**A chosen volume per atom for TiRuTe (half-Heusler), reached by varying the biaxial strain in the (111) plane**

The target for TiRuTe (half-Heusler) is a volume per atom of 19.55 Å³, within 0.04 Å³. The setting to find is the biaxial strain in the (111) plane, and PBEsol calculations in Quantum ESPRESSO 7.5 are used for it. Only a fixed set of settings can be run here: 0, +1.5, +3 and +4.5 %.

We start at +1.5 % and get 18.98 Å³. We are too low at the moment. Since stretching a crystal usually gives it more volume, +3 % is the sensible next step. It comes out at 19.26 Å³. A linear estimate from the last two points puts the target near +4.6 %. We run the closest available setting, +4.5 %, and get 19.54 Å³. That matches 19.55 Å³ within the tolerance, so no more runs are needed.